# Screening of crystals of space group R-3m that contain bismuth for a given density

Which of 12 crystals of space group R-3m that contain bismuth reaches a density of 11.303 g/cm³, within 0.200 g/cm³? We answer by computing candidates in turn with PBE in VASP 6.6.1. The following table gives the known mean atomic mass for all candidates.

```json
[
  {"candidate": "TlBiTe2", "mean atomic mass (u)": 167},
  {"candidate": "InBiN2", "mean atomic mass (u)": 88},
  {"candidate": "CuBiF4", "mean atomic mass (u)": 58},
  {"candidate": "CsLi6BiO6", "mean atomic mass (u)": 34},
  {"candidate": "Zn6GaBi", "mean atomic mass (u)": 84},
  {"candidate": "Zn6InBi", "mean atomic mass (u)": 90},
  {"candidate": "Zn6AlBi", "mean atomic mass (u)": 79},
  {"candidate": "RbBiSe2", "mean atomic mass (u)": 113},
  {"candidate": "KBiO2", "mean atomic mass (u)": 70},
  {"candidate": "NaBiO2", "mean atomic mass (u)": 66},
  {"candidate": "AgBi2", "mean atomic mass (u)": 175},
  {"candidate": "BaAu4Bi2", "mean atomic mass (u)": 192}
]
```

In earlier results for crystals of space group R-3m that contain bismuth, a higher mean atomic mass usually accompanies a higher density. Candidates are chosen with this in mind.

Our first candidate, RbBiSe2, yields 5.673 g/cm³.

Since the value is below the target, we try BaAu4Bi2, with a higher mean atomic mass of 192 u. This gives 11.345 g/cm³.

The search is complete after two runs, as this crystal meets the target within the tolerance.